Here the task is to find, among 10 crystals of space group Pmm2, a crystal whose band gap is 1.974 eV, with a tolerance of 0.060 eV. Each candidate is calculated separately with G0W0@PBE, running ABINIT 10.8.3. The crystal structures had been relaxed beforehand with a different method, PBEsol.

I already know the mean atomic mass of all candidates. Here it is:

```json
[
  {"candidate": "GaInAsP", "mean atomic mass (u)": 72.6},
  {"candidate": "CaMgAsI", "mean atomic mass (u)": 66.6},
  {"candidate": "AlGaAsP", "mean atomic mass (u)": 50.7},
  {"candidate": "CaMgAsBr", "mean atomic mass (u)": 54.8},
  {"candidate": "MgPbTeSe", "mean atomic mass (u)": 109.5},
  {"candidate": "AlTlAsP", "mean atomic mass (u)": 84.3},
  {"candidate": "CdHgPBr", "mean atomic mass (u)": 106.0},
  {"candidate": "La2HSe2I", "mean atomic mass (u)": 93.9},
  {"candidate": "MgHgTeSe", "mean atomic mass (u)": 107.9},
  {"candidate": "AlInSbAs", "mean atomic mass (u)": 84.6}
]
```

Earlier results tell me that, for crystals of space group Pmm2, the band gap mostly goes down when the mean atomic mass goes up. This guides which candidate I try next.

To begin, I calculate AlTlAsP and obtain a band gap of 0.553 eV.

Too low, then. I move to CaMgAsBr, whose mean atomic mass is lower at 54.8 u, and get 1.976 eV.

That meets the target 1.974 eV within the tolerance, so the search ends with this crystal.